We calculate the effective electron mass of 13 crystals that contain sodium with r2SCAN in VASP, one candidate at a time, until one comes within 0.050 mₑ of 0.342 mₑ.

Each candidate's band gap is known from previous calculations and is listed below.

| candidate | structure | band gap (eV) |
|---|---|---|
| CsKNaYCl6 | F-43m | 5.67 |
| NaMgGaO3 | C2/c | 2.92 |
| Na2PdC2 | P-3m1 | 0.99 |
| KNaNb2O6 | R3 | 2.80 |
| KNaH4N2 | Pm | 2.38 |
| NaInSe2 | I-42d | 1.96 |
| NaZnF3 | cubic perovskite | 3.96 |
| NaN3 | R-3m | 4.43 |
| NaAgH2S2 | Pm | 2.09 |
| NaTlCl3 | Fm-3m | 1.07 |
| NaLaAsI | P4/mmm | 0.51 |
| K3NaCr2O8 | P-3m1 | 3.09 |
| Na2Bi2SO3 | Imm2 | 1.86 |

Earlier results for crystals that contain sodium show that those with a larger band gap mostly have a larger effective electron mass. This guides which candidate to try next.

We start with KNaH4N2, which gives 0.455 mₑ.

Too high, so we pick a candidate with a smaller band gap. NaAgH2S2 has 2.09 eV and gives 0.305 mₑ.

Since the value is within the tolerance, this is the crystal the search was meant to find.